## Search over pressure for a target Fermi velocity of InSn (Cmme)

For InSn (Cmme), I searched for the pressure that brings the Fermi velocity to 10.480 ×10⁵ m/s ± 0.020 ×10⁵ m/s. All runs used rev-vdW-DF2 in CP2K. The available settings are limited to 0, 0.5, 1 and 1.5 GPa, and I have no runs at any other value.

At 0 GPa, the first result was 10.162 ×10⁵ m/s. I started at the end of the available range and got a value that was too low. That leaves only the settings on one side, and I continued with 1 GPa, which gave 10.397 ×10⁵ m/s. The linear estimate from the two latest runs is 1.35 GPa. Taking the nearest setting, 1.5 GPa, I obtained 10.486 ×10⁵ m/s. The result lies within the tolerance of the target, so no further runs are needed.